Which of 13 crystals of space group Pm-3m has a Debye temperature of 271.52 K, within 20.00 K? We calculate the Debye temperature for one candidate at a time, with PBEsol in the unnamed code.

We start from the volume per atom values of the candidates, which come from earlier calculations:

```
candidate  volume per atom (Å³)
AlIn3Se4                 23.517
HfNb3CN3                 10.853
Ca3VSe4                  23.285
Mn4N                     10.010
Ca3ZnO                   21.634
Sc3AgN                   16.809
Hf3InN4                  11.847
Zr3HfN4                  11.694
Ca3VO4                   12.390
La3SnO                   24.850
Sr3PbO4                  16.910
Th3ScAs4                 25.259
CeZr3O8                  11.374
```

For crystals of space group Pm-3m, earlier results suggest that the Debye temperature is mostly lower when the volume per atom is larger. We let this guide the search.

The calculation for CeZr3O8, the first candidate, gives 577.29 K.

The result is above the target, so we move to a larger volume per atom. The crystal Ca3ZnO, at 21.634 Å³, gives 394.99 K.

To come down, we choose La3SnO, whose volume per atom is larger, at 24.850 Å³. Its result is 263.38 K.

So this is the crystal we wanted, found after three runs.